**Identifying, among crystals that contain fluorine, a crystal with a given minimum direct gap**

To find which of 12 crystals that contain fluorine reaches a minimum direct gap of 2.8 eV to within 0.3 eV, candidates were calculated in turn using HSE06@PBE as implemented in GPAW. The crystal structures used in these calculations had previously been relaxed with PBEsol.

The following table lists the candidates with their previously known mean atomic masses.

\begin{tabular}{lr}
\hline
candidate & mean atomic mass (u) \\
\hline
KAl2TlF8 (Cmmm) & 37 \\
CsKAs2F12 (P-1) & 34 \\
Zr3PbO4F6 (Fm-3m) & 47 \\
K2MgF4 (I4/mmm) & 25 \\
Cs2HF (R-3m) & 71 \\
Cd3Br4F2 (I4/mmm) & 77 \\
BaClF (P4/nmm) & 64 \\
BaCdBiF (P4/nmm) & 119 \\
Na2PdF6 (Fm-3m) & 30 \\
PbIF (P4/nmm) & 118 \\
BaSr3HF7 (Amm2) & 45 \\
CsCaF3 (cubic perovskite) & 46 \\
\hline
\end{tabular}

In earlier results for crystals that contain fluorine, the minimum direct gap mostly falls as the mean atomic mass rises, and this relation guided which candidate came next.

The search begins with CsCaF3, which gives 9.4 eV. Since the value exceeds the target, the next candidate is BaCdBiF, whose mean atomic mass is higher at 119 u. Its result is 0.7 eV. This is too low, so a crystal with a lower mean atomic mass is taken next: Cd3Br4F2, with a mean atomic mass of 77 u. It gives 3.0 eV. Its result meets the target of 2.8 eV within the tolerance, which identifies it as the crystal sought.